This entry seeks the biaxial strain in the (0001) plane at which SiGe (R3m) has a mean nearest-neighbour distance of 2.4029 Å. A deviation of 0.0010 Å is accepted. The runs use PBEsol in GPAW. Only the settings 0, +0.8, +1.6 and +2.4 % are available for runs.

The search starts at 0 %. The value there is 2.3880 Å. The value so far is too low. It is known that stretching a crystal usually moves its atoms apart. The next setting is chosen on the side this points to. That setting is +1.6 %. It gives 2.4028 Å. The result matches the target of 2.4029 Å within the tolerance. The search stops after two runs.